At which biaxial strain in the (110) plane does the volume per atom of CdTe (rock salt) reach 27.285 Å³, to within 0.040 Å³? We answer this with AM05 calculations in Quantum ESPRESSO. We can run the calculations at -1.5, -0.75, 0, +0.75 and +1.5 %, and at no other settings.

Starting at -1.5 %, we get 26.893 Å³. The value so far is too low. Since stretching a crystal usually gives it more volume, the next run uses -0.75 %, which gives 27.094 Å³.

A straight line through the two latest results hits the target at about -0.04 %. The closest setting is 0 %, with a result of 27.300 Å³. This result is close enough to 27.285 Å³, so we stop here.